At which pressure does the volume per atom of Y2TaNbO8 (C222) reach 14.82 Å³, within 0.03 Å³? Calculations with PBE in VASP answer this. Calculations can be done at 0, 1.5, 3 and 6 GPa and at no other setting.

The search begins at 0 GPa, with a result of 14.97 Å³. It is known that pressure lowers the volume per atom. With the current value too high, the search continues at 1.5 GPa, which yields 14.82 Å³. This is within the tolerance, and the search ends.